The question addressed here is at which biaxial strain in the (001) plane the mean nearest-neighbour distance of Nb (bcc) reaches 2.8759 Å, within 0.0010 Å, and calculations with SevenNet 0.13.0 at the SevenNet-l3i5 level are used to answer it. In practice this question can only be addressed at -1, 0, +1 and +2 %, since these are the only settings at which runs are possible.

The first run, at +1 %, gives 2.8829 Å.

The result so far was too high, and since stretching a crystal usually moves its atoms apart, the next run used 0 %, which gave 2.8759 Å. This lies within the tolerance, and the search ended there.